This memo describes a search among 17 crystals of space group Amm2 for a crystal whose density is 5.6 g/cm³, within 0.2 g/cm³. Each candidate is calculated in turn with PBE in VASP.

Below is a table of the candidates and their known mean atomic mass.

| candidate | mean atomic mass (u) |
|---|---|
| Zn2CdCuO4 | 46 |
| ZrHf3As3C | 108 |
| MnCu7Sb4 | 82 |
| ZrHfPb2O6 | 78 |
| YTaPb2O6 | 78 |
| PtWGe | 151 |
| La2Be3As3P | 62 |
| Mg14ZnSn | 33 |
| Ga3AlAs4 | 67 |
| ZrSnPb2O6 | 72 |
| Mg3Cd5Te8 | 103 |
| Sr2ZrPbO6 | 57 |
| Hf3CoNiSi3 | 92 |
| Ni3Cu3Sn2 | 76 |
| AlGa3AsP3 | 50 |
| Zr3HfSi8 | 56 |
| KHf2AlS5O | 60 |

Among crystals of space group Amm2, a higher mean atomic mass has mostly gone together with a higher density in earlier results, and the search uses this to choose the next candidate.

A first calculation for Sr2ZrPbO6 gives a density of 6.2 g/cm³.

Since the value is too high, the next choice is AlGa3AsP3, with a lower mean atomic mass of 50 u. The result is 3.9 g/cm³.

The result is below the target. We therefore move to a crystal with a higher mean atomic mass, namely Zr3HfSi8 (56 u), which gives 5.6 g/cm³.

This crystal meets the requirement, and the search ends here.